# A crystal with the wanted volume per atom among crystals of three elements

Which of 12 crystals of three elements reaches a volume per atom of 16.32 Å³, within 0.70 Å³? We compute candidates one by one using r2SCAN+rVV10 in VASP 6.6.1.

For guidance we list the known mean atomic mass of each candidate:

\begin{tabular}{lr}
\hline
candidate & mean atomic mass (u) \\
\hline
Ge3Sn5O8 (Cm) & 58.71 \\
Mn3WO6 (R-3) & 44.46 \\
VRuSi (half-Heusler) & 60.03 \\
Ge2Bi2Te5 (P-3m1) & 133.47 \\
LiAsSe2 (R-3m) & 59.95 \\
InB2N3 (Cmcm) & 29.74 \\
TiPtS4 (P2/m) & 61.86 \\
GaAuH4 (Cmmm) & 45.12 \\
SrTiO3 (R3m) & 36.70 \\
CdSnS2 (P4mm) & 73.81 \\
MgSnSe2 (P4mm) & 75.24 \\
TaCo2Ir (P4/mmm) & 122.76 \\
\hline
\end{tabular}

Among crystals of three elements, a higher mean atomic mass mostly goes with a larger volume per atom, according to earlier results. The search uses this to pick candidates.

Starting candidate GaAuH4. Result: 11.18 Å³. Too low. We pick CdSnS2 with a higher mean atomic mass of 73.81 u and obtain 24.46 Å³. The linear estimate from the last two results points to a mean atomic mass near 56.22 u. The closest remaining candidate is Ge3Sn5O8, at 58.71 u. Result: 16.39 Å³. This crystal is the one the search looks for, so it stops here.